Here we search for the biaxial strain in the (001) plane that brings the density of SiGe (Pmna) to 3.947 g/cm³, to within 0.008 g/cm³. Each trial is a calculation with PBEsol in GPAW. Only -3, -2, -1 and 0 % are available as settings for the runs, and any answer must be chosen from among them.

A first run at 0 % gives us 3.899 g/cm³.
Because the current value is too low, we need to push it the other way. Here a basic physical fact helps: stretching a crystal usually lowers its density. Following it, we choose -1 % and obtain 3.947 g/cm³.
That result is close enough to the target, 3.947 g/cm³, and the search ends after two runs.